### Sc2Ge2O7 (C2/m): finding the biaxial strain in the (100) plane that gives the wanted volume per atom

The volume per atom of Sc2Ge2O7 (C2/m) should come to 12.99 Å³ (tolerance 0.04 Å³). The biaxial strain in the (100) plane is varied, and each setting is calculated with rigid-ion Morse in LAMMPS. The available settings are -3, -1.5, 0, +1.5 and +3 %, and no others can be run.

Starting at 0 %, the calculation gives 12.59 Å³. Stretching a crystal usually gives it more volume. With the value too low, that points to +1.5 % as the next setting. Result: 12.78 Å³. The last two runs, joined by a straight line, put the target near +3.2 %. Next is +3 %, the nearest available, with 12.97 Å³. That is within the tolerance of the target, so the search stops here.